Searching crystals of three elements for a given minimum optical phonon frequency

We have 13 crystals of three elements and want the one whose minimum optical phonon frequency is 216.7 cm⁻¹, give or take 7.0 cm⁻¹. Using rev-vdW-DF2 in CP2K 2026.2, we compute the minimum optical phonon frequency candidate by candidate. The table lists the mean nearest-neighbour distance of each candidate, as known from earlier calculations.

| candidate | mean nearest-neighbour distance (Å) |
|---|---|
| InAlN2 (R-3m) | 2.1599 |
| GePbC2 (P3m1) | 2.0727 |
| Nb2SnS6 (P-3m1) | 2.5213 |
| Y3TlC (Pm-3m) | 2.6513 |
| B3AsP2 (Imm2) | 1.9792 |
| SrP2C (R-3m) | 2.0154 |
| ReSeS (R3m) | 2.4491 |
| GeSb2Se4 (R3m) | 2.8123 |
| ZrHfS4 (I-4m2) | 2.5235 |
| Bi2TeS2 (R-3m) | 2.8993 |
| ZrSnS4 (P2/m) | 2.5805 |
| TiNiSn (half-Heusler) | 2.5792 |
| SnSiO4 (Cmmm) | 1.8479 |

The choice is guided by earlier results for crystals of three elements, in which those with a larger mean nearest-neighbour distance mostly have a lower minimum optical phonon frequency.

First up is ReSeS, with a minimum optical phonon frequency of 155.3 cm⁻¹. Too low, so we move to a smaller mean nearest-neighbour distance and try InAlN2 (2.1599 Å), which gives 175.3 cm⁻¹. Below the target, so we choose B3AsP2, whose mean nearest-neighbour distance of 1.9792 Å is smaller, and obtain 220.6 cm⁻¹. This is the crystal we were looking for, found after three runs.